Among 12 crystals of space group P-6m2 that contain gold, one with an elastic constant C33 of 157.51 GPa, within 7.00 GPa, is sought. The elastic constant C33 is obtained with PBEsol in the unnamed plane-wave code, one candidate per run.

The formation energy of each candidate is known from earlier calculations and is listed below.

```
candidate  formation energy (eV/atom)
Ag2AuPd                         -0.04
CuAuSn2                         -0.15
InAg2Au                          0.02
Ag2AuSn                          0.05
Au2PdPt                          0.01
Y2AgAuO4                        -2.29
InCuAu2                          0.03
Sr2Au2AsP                       -0.94
In2AgAuO4                       -1.04
GaAg2Au                         -0.05
AgAu2Sn                          0.00
Ga2AgAuO4                       -1.26
```

The candidates are crystals of space group P-6m2 that contain gold. For such crystals of space group P-6m2 that contain gold, earlier results link a higher formation energy with a lower elastic constant C33 in most cases. The choice relies on this link.

For the first candidate, Y2AgAuO4, the elastic constant C33 comes out as 277.71 GPa. To bring the value down, Ga2AgAuO4 is calculated next, with a higher formation energy of -1.26 eV/atom. It yields 445.32 GPa. For Ga2AgAuO4, the result departs from the rule of thumb and moves away from the target. Factors besides formation energy play a role here. The search proceeds. To bring the value down, Ag2AuSn is calculated next, with a higher formation energy of 0.05 eV/atom. It yields 150.10 GPa. On a linear estimate, the target corresponds to a formation energy of about 0.02 eV/atom. Among the candidates not yet tried, InAg2Au is closest with 0.02 eV/atom. Its result is 163.24 GPa. This crystal is the one that was looked for, and the search ends here.